## Target Debye temperature within a set of crystals that contain platinum

This section searches 12 crystals that contain platinum for one with a Debye temperature of 345.20 K within 5.00 K. Each candidate's Debye temperature is calculated in turn with EAM, using LAMMPS 22 Jul 2025.

The candidates and their mean nearest-neighbour distance, as obtained in earlier calculations, are tabulated below.

| candidate | structure | mean nearest-neighbour distance (Å) |
|---|---|---|
| Fe3Ni2Pt | C2/m | 2.503 |
| Co3NiPdPt | Pmm2 | 2.534 |
| CoPt3 | Cu3Au type | 2.702 |
| Ni4Pt | R-3m | 2.490 |
| Cu4AgPt | Cm | 2.572 |
| FePt | P4/mmm | 2.619 |
| FePt2Mo | P4/mmm | 2.656 |
| FeCoPt2 | R-3m | 2.612 |
| Co4Ni8PdPt | P2/m | 2.496 |
| Pt5Mo | P-62m | 2.753 |
| Ag3Pt | Cu3Au type | 2.824 |
| Ta4NiPt | I422 | 2.644 |

In earlier work on crystals that contain platinum, those with a larger mean nearest-neighbour distance were mostly found to have a lower Debye temperature. Candidates are picked with this in mind.

1. The search starts with FePt2Mo, which gives 243.53 K.
2. The result lies below the target. The next choice, Ni4Pt, has a smaller mean nearest-neighbour distance of 2.490 Å and gives 345.02 K.

This crystal is therefore the one being looked for.